LDA calculations in VASP locate the strain along [001] under uniaxial stress that gives La2LuAlO6 (C2/m) an effective hole mass of 1.36 mₑ, within 0.01 mₑ. The available runs cover -1.6, -0.8, 0, +0.8 and +1.6 % and no settings in between.

Starting at 0 %, the result is 1.33 mₑ. Too low. Since one point does not fix the direction, a second run at +0.8 % follows and yields 1.31 mₑ. The last step goes the wrong way, so the next run moves to the other side, -0.8 %. It gives 1.35 mₑ. This is close enough to 1.36 mₑ to meet the tolerance, so no further runs follow.